The strain normal to the plane of GaMo6As (Pm-3) is to be brought to 1.0 %, with a tolerance of 0.1 %, by varying the biaxial strain in the (001) plane. All values are obtained from PET-MAD-S 1.6 calculations in UPET. It is assumed that runs are possible at -2, -1, +1 and +2 % and at no other settings.

The first run, at +2 %, gives −1.0 %.

It is known that a crystal that is stretched in a plane usually gets thinner across it. With the current value too low, the setting is therefore moved to −1 %, and 0.5 % is obtained.

If the last two points are joined by a straight line, the target is met at roughly −2.0 %. At −2 %, the nearest setting that can be used, the result is 1.0 %.

The result agrees with the target within the tolerance, so the search is stopped after three runs.